Which of 13 crystals of space group Fm-3m that contain oxygen has a band gap of 3.6 eV, within a tolerance of 0.1 eV? To answer this, the band gap is computed for each candidate in turn with G0W0@PBEsol in VASP. The atomic positions and cell shapes were taken from earlier relaxations carried out with PBEsol. The table below gives the mean atomic mass, known in advance, for every candidate.

```
candidate  mean atomic mass (u)
Sr2HfSnO6                  56.8
Ba2ZnWO6                   62.0
K2TaNbO6                   44.8
Ba2ZnMoO6                  53.2
Ba2NbAlO6                  49.1
Ba2YBiO6                   66.9
K2TaVO6                    40.6
Ba2TaAlO6                  57.9
Ba2ScNbO6                  50.9
K2TaBiO6                   56.4
Ba2YNbO6                   55.2
KLaTi2O6                   37.0
Ba2CaMoO6                  50.7
```

Earlier results for crystals of space group Fm-3m that contain oxygen show that those with a higher mean atomic mass mostly have a larger band gap, and this tendency guides the choice of candidates.

The first candidate is K2TaNbO6, and its band gap comes out at 2.8 eV.

Since the value falls short of the target, the search turns to a crystal with a higher mean atomic mass, namely Ba2CaMoO6 (50.7 u). The result is 3.6 eV.

Accordingly, this is the crystal sought, and no further candidates need to be examined.